WMoSe4 (Pmma): finding the biaxial strain in the (100) plane that gives the wanted density

We calculate the density of WMoSe4 (Pmma) with PBE+D3(BJ) in GPAW at several values of the biaxial strain in the (100) plane, and stop when it reaches 8.461 g/cm³ within 0.030 g/cm³. We restrict the search to -2, -1, 0, +1 and +2 %, since the setup allows runs at these settings only.

Our first run uses 0 % and returns 8.346 g/cm³.

The last run leaves the value too low. It is known that stretching a crystal usually lowers its density. Accordingly, the next run takes -1 %, giving 8.481 g/cm³. This falls within the tolerance, which completes the search in two runs.